### Search for the share of Mg replaced by Ca that gives MgCl2 (CdI2 type) the wanted lattice parameter c

Here the question is at what share of Mg replaced by Ca the lattice parameter c of MgCl2 (CdI2 type) comes to 5.7637 Å within 0.0020 Å, and it is answered by PET-MAD-S 1.6+D3(BJ) calculations run in UPET 0.3.1. Only the settings 0, 25, 50, 75 and 100 % were accessible in the calculations.

The search begins at 0 %, where the result is 5.8028 Å. At the outermost setting the value already exceeded the target, which leaves settings on one side only. Of these, 50 % is run next, with a result of 5.7776 Å. From a straight line through the two most recent results, the target should be met at roughly 78 %. At 75 %, the nearest available setting, the result is 5.7731 Å. Still short of the target, the search continues further on at 100 %, where the result is 5.7629 Å. The result meets the target of 5.7637 Å within the tolerance, which ends the search. To obtain 5.7637 Å exactly, interpolation between the runs suggests a setting of about 98.0 %.